## A search of crystals of space group P-3m1 by effective electron mass

The question is which of 11 crystals of space group P-3m1 has an effective electron mass of 0.98 mₑ, within 0.03 mₑ. I calculated the effective electron mass for one candidate at a time, with HSE06 in VASP. Each candidate's band gap is known from earlier calculations, as follows:

```
candidate,band gap (eV)
CaMg2S3,3.856
HgPb2SeS2,0.751
MgZn2P2,1.167
Hf2CN4,3.513
Sr2CaTe3,2.399
CaAg2S2,1.868
Ba3Zr2PbO9,4.578
La2O3,5.309
CaMg2Se3,3.233
CdPb2SeS2,1.179
Ba3Zr2TiO9,4.098
```

For crystals of space group P-3m1, earlier results link the two properties. Those with a larger band gap mostly have a larger effective electron mass. I picked candidates on that basis.

1. The first candidate is Ba3Zr2PbO9. Its effective electron mass comes out as 0.66 mₑ.
2. The result is below the target. I moved to a crystal with a larger band gap, La2O3 with 5.309 eV. It comes out at 1.00 mₑ.

That matches the target of 0.98 mₑ. The search ends with this crystal, after two runs.